We search 14 crystals of space group Pmm2 for one with a band gap of 4.216 eV, within 0.200 eV, and calculate each candidate in turn with HSE06 in VASP 6.6.1. A relaxation with PBE provides the crystal structures for these calculations.

For each candidate we already know the mean atomic mass, as listed below.

```
candidate     mean atomic mass (u)
KScHf2O6                      53.7
KScSn2O6                      41.7
Mg2HfTiO6                     37.1
KInSO                         50.5
MgCdPCl                       50.8
Ca2ZrTiO6                     31.5
GaInSbN                       80.1
GaInAsN                       68.4
BaMgTi2O6                     35.3
Cd4Te2SeS                    102.0
HfSnPb2O6                     80.8
Hg2Sn2TeSeS2                 113.7
InBBiP                        91.4
Sr2ScTaO6                     49.7
```

We choose candidates using a trend from earlier results for crystals of space group Pmm2: where the mean atomic mass is higher, the band gap is mostly smaller.

For KScSn2O6, the first candidate, we get 2.993 eV. The value falls short, and BaMgTi2O6 (mean atomic mass 35.3 u, which is lower) comes next, giving 4.274 eV. The search therefore ends with this crystal as the one we are looking for.